Adjusting share of Al replaced by Ga to reach a set lattice parameter a for Al2AsP (Pmn2_1)

For Al2AsP (Pmn2_1), the share of Al replaced by Ga giving a lattice parameter a of 3.9349 Å within 0.0010 Å is sought by calculation (PBEsol, VASP 6.6.1). Runs can be set up at 0, 25, 50, 75 and 100 %. Intermediate settings are not possible.

Run 1, at 0 %, gives 3.9426 Å. The starting setting was the end of the available range, and its value was too high. The search can move in one direction only. Next: 25 %, giving 3.9398 Å.

The last two runs, joined by a straight line, put the target near 69 %. At 75 %, the nearest setting, the result is 3.9298 Å. From a linear estimate through the last two points, the target lies at about 50 %. The nearest setting available is 50 %, which gives 3.9345 Å. The target was 3.9349 Å, and this result is within tolerance. Done.